The question is which of 14 films that contain magnesium has a surface energy of 0.376 J/m², to within 0.090 J/m². Candidates are calculated one after the other with MACE-MPA-0+D3(BJ) in MACE 0.3.16.

The mean nearest-neighbour distance of every candidate is known from earlier calculations. The following table collects these values.

```
candidate        crystal structure    film  mean nearest-neighbour distance (Å)
Mg3CdO4(010)                    Cm   5.1 Å                               1.9656
CaMgO2(10-10)                 R-3m   4.6 Å                               2.0627
Mg5CdO6(100)                  C2/m   4.6 Å                               2.0773
MgZnPI(11-20)                 P3m1   8.5 Å                               2.4141
MgCdTe2(11-20)                P3m1   9.3 Å                               2.7684
Mg4ZnO5(100)                  C2/m  12.9 Å                               2.0183
Mg3ZnO4(010)                  C2/m   7.6 Å                               2.0483
Mg3Zn2O5(110)               I4/mmm   4.2 Å                               2.1185
ScAlMgO4(11-20)                R3m   6.5 Å                               1.8981
MgCdSeS(11-20)                P3m1   8.3 Å                               2.4657
Mg5ZnO6(100)                  C2/m   6.4 Å                               2.1032
MgTiN2(001)                   Pnma   7.1 Å                               1.9371
MgS(001)                 rock salt  15.7 Å                               2.5438
Mg2ZnCd2S5(100)               Imm2   8.0 Å                               2.3998
```

Earlier results for films that contain magnesium show that the mean nearest-neighbour distance and the surface energy mostly move in opposite directions. This trend guides the choice of candidates.

First, Mg3ZnO4(010) is examined. Its surface energy is 2.376 J/m². Too high a value calls for a larger mean nearest-neighbour distance. The candidate MgCdTe2(11-20), with 2.7684 Å, is calculated next and gives 0.366 J/m². It meets the target of 0.376 J/m² within the tolerance. The search ends after two runs.